# A target Debye temperature among crystals that contain tungsten

The runs below search 11 crystals that contain tungsten for one with a Debye temperature of 429 K, within 20 K. Candidates are taken in turn, and each is calculated with PET-OMat-S in UPET. For each candidate, the volume per atom is already available from earlier calculations and is collected in the table that follows.

| candidate | structure | volume per atom (Å³) |
|---|---|---|
| NiW3 | Cu3Au type | 14.88 |
| Cd3WN4 | Pmn2_1 | 15.85 |
| Co4W | I4/m | 11.55 |
| CoWGe | P-62m | 13.52 |
| W2MoO9 | P4/mmm | 14.21 |
| WMoO6 | P2_1 | 14.18 |
| WGe | WC type | 15.93 |
| Hf6Ga2W | P-62m | 20.42 |
| NiPt3W | Cm | 14.66 |
| WMo5N6 | C2/m | 10.07 |
| HfWCN | P3m1 | 11.30 |

For crystals that contain tungsten, earlier results show that the volume per atom and the Debye temperature mostly move in opposite directions, with a larger volume per atom usually meaning a lower Debye temperature. This pattern guided which candidates were tried.

1. A first calculation, for HfWCN, returns 542 K.
2. The result is too high. A crystal with a larger volume per atom is chosen next, namely CoWGe, with 13.52 Å³, and the calculation gives 378 K.
3. The value falls short, so Co4W is calculated next, as its volume per atom of 11.55 Å³ is smaller. This gives 443 K.

This crystal is the one that was looked for, and the search stopped here.